## Screening of films that contain germanium for a chosen ionisation energy

Which of 10 films that contain germanium has an ionisation energy of 4.370 eV, within 0.100 eV? To answer this, the ionisation energy was calculated for one candidate at a time with r2SCAN+rVV10 in the unnamed code. For reference, the table below lists the mean nearest-neighbour distance of all candidates, taken from earlier calculations.

```
candidate          crystal structure    film  mean nearest-neighbour distance (Å)
NaGe2N3(110)                  Cmc2_1  15.1 Å                                1.896
TiNiGe(110)             half-Heusler   9.9 Å                                2.372
SiGe2Pb3C6(10-10)               P31m   5.2 Å                                1.870
HfNiGe(110)             half-Heusler   8.2 Å                                2.437
K2Ge2Pb2O7(10-10)                P-3  10.0 Å                                1.954
Cu2GeSe2S(100)                Cmc2_1  11.5 Å                                2.271
SrGeF6(001)                    Fm-3m  12.6 Å                                1.864
Cu2GeTeS2(100)                  Imm2   7.8 Å                                2.276
ZnGeO3(001)                     Pnma  10.0 Å                                1.895
ZrGe2O6(10-11)                 P-31m  12.4 Å                                1.867
```

For films that contain germanium, earlier results indicate that the ionisation energy is mostly lower where the mean nearest-neighbour distance is larger. This relation was used to choose candidates.

The search opens with ZrGe2O6(10-11), whose ionisation energy comes out at 7.402 eV. As the value is above the target, Cu2GeTeS2(100) is chosen next for its larger mean nearest-neighbour distance of 2.276 Å, and it gives 5.123 eV. Joining the last two results by a straight line gives an estimated mean nearest-neighbour distance of about 2.411 Å, and HfNiGe(110), with 2.437 Å, is the closest candidate left. Its result is 4.226 eV. From a straight line through the two most recent results, the target corresponds to a mean nearest-neighbour distance of roughly 2.411 Å. The nearest remaining candidate, TiNiGe(110) (2.372 Å), gives 4.365 eV. Because this result lies within the tolerance, this crystal is the one sought, identified after four runs.